The task is to find, among 14 crystals that contain hafnium, one whose effective hole mass is 1.683 mₑ to within 0.080 mₑ. Each candidate is calculated separately with PBE in GPAW 26.7.0.

For each candidate the minimum direct gap is already known from earlier calculations:

\begin{tabular}{lr}
\hline
candidate & minimum direct gap (eV) \\
\hline
HfGeO4 (I4\_1md) & 1.76 \\
Hf2NiPtSn2 (R3m) & 1.10 \\
Hf2PdPtSiGe (Pmm2) & 0.83 \\
HfCd2SnO6 (R3) & 1.79 \\
Hf2SiGeO8 (I-4m2) & 4.73 \\
HfZnP2 (R3m) & 1.53 \\
HfNF (Pmn2\_1) & 2.75 \\
HfSi2GeO8 (I-4m2) & 1.26 \\
HfSi2GeO8 (R3m) & 3.84 \\
ZrHf2TiO8 (I-42m) & 3.47 \\
CaHf2SnO6 (Amm2) & 3.31 \\
Hf3N4 (Fd-3m) & 1.10 \\
HfSnO3 (cubic perovskite) & 1.79 \\
HfCdSi2O7 (C2) & 3.73 \\
\hline
\end{tabular}

For crystals that contain hafnium, earlier results show that minimum direct gap and effective hole mass mostly rise together: a larger minimum direct gap usually means a larger effective hole mass. The choice follows from this.

1. First, Hf2PdPtSiGe is calculated. The result is 0.428 mₑ.
2. The value falls short of the target, which points to a crystal with a larger minimum direct gap. HfNF has 2.75 eV, and its calculation gives 0.885 mₑ.
3. To bring the value up, we pick a crystal whose minimum direct gap is larger: HfSi2GeO8 (R3m), at 3.84 eV. The result is 1.775 mₑ.
4. A linear estimate based on the last two results points to a minimum direct gap of about 3.73 eV. We take HfCdSi2O7, whose minimum direct gap of 3.73 eV is closest among those left, and get 2.498 mₑ.
5. This runs against the rule of thumb: HfCdSi2O7 takes us further from the target. Other factors besides the minimum direct gap play a part, so the search goes on. Since the value is too high, we choose CaHf2SnO6, whose minimum direct gap is smaller, at 3.31 eV. Its result is 1.725 mₑ.

This is the crystal we were looking for, so the search ends here.